Finding the biaxial strain in the (001) plane that gave BaS (rock salt) a set maximum zone-centre phonon frequency without LO shift

Calculations with PBEsol in GPAW 26.7.0 were used to find the biaxial strain in the (001) plane that brought the maximum zone-centre phonon frequency without LO shift of BaS (rock salt) to 158.1 cm⁻¹, within 0.8 cm⁻¹. We could run the calculations at 0, +0.8, +1.6 and +2.4 %, and at no other settings.

Started at +2.4 %. Result: 163.2 cm⁻¹.

The first run had used a setting at one end of the range, and its result was too high. Only settings on one side were left, so +1.6 % came next. It gave 158.4 cm⁻¹.

That met the target within the tolerance. The search was closed after two runs.